**Searching crystals of three elements for a chosen minimum direct gap**

We had 11 crystals of three elements and wanted one with a minimum direct gap of 2.1 eV, give or take 0.1 eV. Each candidate took its own LAK calculation in VASP, one after the other. We did not relax the structures in these runs. That had been done beforehand with PBEsol.

We already had the mean atomic mass for each candidate, as the table below shows.

```
candidate                  mean atomic mass (u)
InTlS2 (P6_3/mmc)                            96
SrZrO3 (Cmcm)                                45
Si3Ge2Sn (P3m1)                              58
Ca2TeO5 (C2/c)                               36
GaAlAs2 (P-4m2)                              62
ScAlN2 (R-3m)                                25
SnPbO3 (cubic perovskite)                    75
AlGa3O6 (Pm)                                 33
YAl3O6 (R3)                                  27
Cd5HgS6 (P3m1)                               80
TiSi2O6 (C222)                               22
```

Among crystals of three elements, earlier results showed a higher mean atomic mass mostly going with a smaller minimum direct gap, and that guided which candidate we picked.

We started with Cd5HgS6, which gave 1.4 eV.

That was too low, so the next crystal had a lower mean atomic mass. It was GaAlAs2, with 62 u, and it gave 2.0 eV.

That result met the target, and we were done after two runs.